Search over the biaxial strain in the (110) plane for TiRh (P4/mmm), target density 8.493 g/cm³, tolerance 0.009 g/cm³. Method PBE, program CP2K. The calculations can be done at -3, -2, -1 and 0 % and at no other settings.

Initial setting 0 %. Result: 8.310 g/cm³. With the value too low, -1 % is taken next, since stretching a crystal usually lowers its density. Obtained: 8.369 g/cm³. Straight-line estimate: -3.1 %. Next run at the nearest available setting, -3 %. Result 8.495 g/cm³. That meets the target 8.493 g/cm³ within tolerance. Search stopped after three runs.